Calculations with PBEsol in the unnamed code are used to find the strain along [1-100] under uniaxial stress at which the volume per atom of TiS (NiAs type) equals 14.02 Å³ to within 0.01 Å³. Calculations are restricted to the settings -3.6, -2.4, -1.2 and 0 %.

The first run, at 0 %, gives 14.27 Å³. The result so far is too high, and stretching a crystal usually gives it more volume. On that basis the search continues with -2.4 %, which returns 14.11 Å³. By a linear estimate the target lies at about -3.7 %. The nearest setting, -3.6 %, is run next and gives 14.02 Å³. The search ends here, since the result is close enough to the target. Total: three runs.

The table below lists all runs described above, in the order in which they were made.

```
strain (%),volume per atom (Å³)
0,14.27
-2.4,14.11
-3.6,14.02
```